Sought: the share of Se replaced by Te at which the Debye temperature of Sn4Se3S5 (R3m) reaches 245.15 K, within 3.00 K. This is answered by calculations with MACE-MPA-0 in MACE 0.3.16. Runs are restricted to the settings 0, 33.3, 66.7 and 100 %.

A first run at 66.7 % gives 214.71 K.

This is too low. With one run, the direction is not yet known, so a second run is made at 33.3 %, giving 231.70 K.

A straight line through the two latest results meets the target at about 7 %. The setting 0 % is taken as nearest and gives 244.09 K.

With this, the target of 245.15 K is matched within the tolerance. The search ends here.